The question here is at which strain along [010] under uniaxial stress the band gap of WMoO6 (P2_1) reaches 1.49 eV, within 0.01 eV. I answered it with PBE calculations in VASP 6.6.1. Before these calculations, I relaxed the crystal structures with PBEsol. Only a fixed set of settings could be run, namely -2.25, -1.5, -0.75 and 0 %.

At 0 %, the first calculation yielded 1.40 eV. Since the first result, taken at the outermost setting, was too low, only one direction was left to explore. The next run used -1.5 % and returned 1.49 eV. Since this value lies within the tolerance, no further runs were needed, and the search took two runs in total.